Goal: find the pressure at which the density of CaHfO3 (cubic perovskite) equals 6.79 g/cm³ to within 0.02 g/cm³. Method: r2SCAN calculations in VASP. Only the following settings can be used in a run: 0, 3, 6, 9 and 12 GPa.

The first run, at 0 GPa, gives 6.58 g/cm³. At this point the result is too low. It is known that pressure raises the density. Applying this, the next setting is 3 GPa, and the run gives 6.68 g/cm³. The linear estimate from the last two runs is about 6.3 GPa. At 6 GPa, the nearest available setting, the result is 6.78 g/cm³. This is within the tolerance, so the search ends.

The runs described in this section appear in the table below, in the order in which they were carried out.

```
pressure (GPa),density (g/cm³)
0,6.58
3,6.68
6,6.78
```